To find the strain along [1-100] under uniaxial stress that gives YSc4N5 (R-3m) a volume per atom of 11.86 Å³ (within 0.01 Å³), I ran VASP with PBEsol at several settings. Keep in mind that the settings are limited to -2, -1, 0, +1 and +2 %.

First I tried +2 %. The result was 11.94 Å³. We are too high at this point. It is known that stretching a crystal usually gives it more volume. That points to 0 %, which gives 11.79 Å³. Drawing a straight line through the last two points gives about +0.9 %. The closest I could run was +1 %, which gave 11.86 Å³. This lies within the tolerance of the target. The search took three runs.